### Screening crystals that contain oxygen for a chosen density

With PBE in VASP 6.6.1, the density of 13 crystals that contain oxygen is calculated in turn to find one within 0.200 g/cm³ of 4.262 g/cm³.

The mean atomic mass of each candidate is already known:

| candidate | mean atomic mass (u) |
|---|---|
| BaAl2SnO6 (R32) | 40.6 |
| ScInO3 (R3c) | 41.6 |
| YTaSiGeO8 (I-4m2) | 41.5 |
| Zr6TiGeO16 (C2) | 38.5 |
| CdGe2SnO7 (C2) | 44.4 |
| HfGe3O8 (Pmmm) | 43.7 |
| Sr3CaSc2Ru2O12 (R3) | 39.3 |
| Zn6SiGeO2 (Imm2) | 52.5 |
| CsLuS2O8 (C2/m) | 41.7 |
| ScBi3O6 (P-3m1) | 76.8 |
| Cu2IrOsO6 (R-3) | 60.6 |
| Na2SeO (P-6m2) | 35.2 |
| MnO (wurtzite) | 35.5 |

Earlier results for crystals that contain oxygen show that those with a higher mean atomic mass mostly have a higher density. This guides the choice.

The first candidate is BaAl2SnO6, with a density of 5.871 g/cm³. The value is too high, so Na2SeO is tried next for its lower mean atomic mass of 35.2 u. It gives 2.958 g/cm³. Through the last two results, a straight line meets the target near a mean atomic mass of 37.6 u. Zr6TiGeO16, with 38.5 u, is closest of those left and gives 5.664 g/cm³. The last two results, joined by a straight line, suggest a mean atomic mass of about 36.8 u. Among the rest, MnO (35.5 u) is nearest. It gives 4.249 g/cm³. This crystal is the one looked for, found after four runs.